**Selecting from films that contain oxygen by band gap**

This search looks for a crystal with a band gap of 0.8 eV, within 0.1 eV, among 10 films that contain oxygen. The band gap is calculated with r2SCAN in the unnamed plane-wave code, one candidate at a time.

Earlier calculations give the mean nearest-neighbour distance for every candidate. They are listed below.

```
candidate         crystal structure                     film  mean nearest-neighbour distance (Å)
AlWO4(110)                     C2/m                   14.5 Å                                1.870
NbVO5(010)                       Cm                    3.7 Å                                1.736
ZrTi3O8(100)                   Cmmm                    9.7 Å                                1.897
ThGeO4(001)                  I4_1/a                    5.7 Å                                1.859
TaInO4(001)                    P2/c                    5.2 Å                                1.905
Nb3W3Se2O10(100)                  –  10 Å, Se at the surface                                2.054
Si2SeO3(100)                      –   8 Å, Se at the surface                                1.864
SrCu2O3(100)                   Pmmn                    9.9 Å                                1.989
SrO2(100)                      Cmcm                   10.3 Å                                1.820
In2O3(010)                     Pbcn                    8.3 Å                                2.102
```

Earlier results cover films that contain oxygen. They show that a larger mean nearest-neighbour distance mostly comes with a smaller band gap. The workflow uses this to pick candidates.

1. The search begins with TaInO4(001), which gives a band gap of 3.4 eV.
2. The result lies above the target. The search moves to a larger mean nearest-neighbour distance. The next candidate is In2O3(010), with 2.102 Å. It yields 0.8 eV.

This crystal meets the tolerance. The search among candidates is complete.